To locate the share of Zn replaced by Hg at which ZnS (zinc blende) attains a linear thermal expansion coefficient at 300 K of 5.49 ×10⁻⁶/K within 0.10 ×10⁻⁶/K, we performed PBEsol calculations in VASP at several settings. Runs are available at 0, 25, 50 and 75 % and at no other setting.

At 75 %, the starting point of the search, the result is 4.43 ×10⁻⁶/K. The extreme setting used in the first run produced a value that was too low, which leaves only one side of the range open. The run with 25 % follows and gives 6.15 ×10⁻⁶/K. A linear estimate based on the two latest runs puts the target near 44 %. Running at 50 %, the nearest available setting, we obtain 5.47 ×10⁻⁶/K. This lies within the tolerance around the target of 5.49 ×10⁻⁶/K, so the search ends here after three runs.